This search varies the pressure for FeNi3 (Cu3Au type). The target is a shortest interatomic distance of 2.479 Å, give or take 0.001 Å. The calculations use r2SCAN in the unnamed code. The runs are limited to -2, -1, 0, 0.3, 0.7, 1.5, 3, 5, 7.5 and 10 GPa.

At 0 GPa, the first run yields 2.485 Å. The value so far is too high. We know that pressure usually brings the atoms closer together. This points to 0.3 GPa as the next setting. It gives 2.484 Å. The last two runs, joined by a straight line, hit the target near 1.80 GPa. The closest available setting is 1.5 GPa, which gives 2.479 Å. This result meets the target. The search stops after three runs.

All runs described above are listed here in order.

| pressure (GPa) | shortest distance (Å) |
|---|---|
| 0 | 2.485 |
| 0.3 | 2.484 |
| 1.5 | 2.479 |